Which of 16 crystals that contain indium has a band gap of 0.68 eV, within 0.10 eV? We calculate the band gap for one candidate at a time, with r2SCAN in VASP. The crystal structures were relaxed beforehand with another method, PBE.

We already have the mean atomic mass for all of them, as listed below.

```
candidate	structure	mean atomic mass (u)
GaInSbP	Pmm2	84
Cs2NaInF6	Fm-3m	52
Ti2InS3	P-3m1	51
In5AsP4	I-4m2	77
InCoAu2Sb	P3m1	138
InBi	zinc blende	162
AlIn3AsP3	Amm2	67
Al2GaInO6	P-6m2	33
Sc2GaInN4	C2	41
Ga3In2P5	Cm	59
ScGa2InO6	P-3m1	40
In2AsPO8	C2	39
GaInSbN	Pmm2	80
InAgO2	P6_3/mmc	64
InPb2N	P6_3/mmc	136
ZnIn2SiO6	R-3	42
```

We can use a trend from earlier results: in crystals that contain indium, a higher mean atomic mass usually comes with a smaller band gap.

The first candidate is Ga3In2P5, with a band gap of 1.40 eV. Too high. We pick a crystal with a higher mean atomic mass, In5AsP4 (77 u), and get 0.64 eV. That matches 0.68 eV closely enough, and we have found our crystal.